Calculations with PBE+D4 in VASP 6.6.1 determine the maximum zone-centre phonon frequency without LO shift of 10 crystals of two elements, one at a time, until one comes to 655.86 cm⁻¹, within 20.00 cm⁻¹.

Earlier calculations give the mean nearest-neighbour distance for every candidate, as listed below.

| candidate | mean nearest-neighbour distance (Å) |
|---|---|
| SrF2 (fluorite) | 2.527 |
| AlN (zinc blende) | 1.891 |
| Bi2Te3 (R-3m) | 3.104 |
| HgTe (zinc blende) | 2.835 |
| Cu2O (Pn-3m) | 1.846 |
| MgAg (CsCl type) | 2.854 |
| HgS (zinc blende) | 2.565 |
| HgSe (zinc blende) | 2.677 |
| MgCl2 (CdI2 type) | 2.503 |
| MgBr2 (CdI2 type) | 2.674 |

Earlier data on crystals of two elements show that the maximum zone-centre phonon frequency without LO shift is mostly lower where the mean nearest-neighbour distance is larger. This holds for crystals of two elements and directs the search.

1. The first candidate is MgAg, with a maximum zone-centre phonon frequency without LO shift of 208.80 cm⁻¹.
2. Too low, so the search moves to a smaller mean nearest-neighbour distance. AlN, with 1.891 Å, gives 657.98 cm⁻¹.

The search ends with this crystal, which meets the target of 655.86 cm⁻¹ after two runs.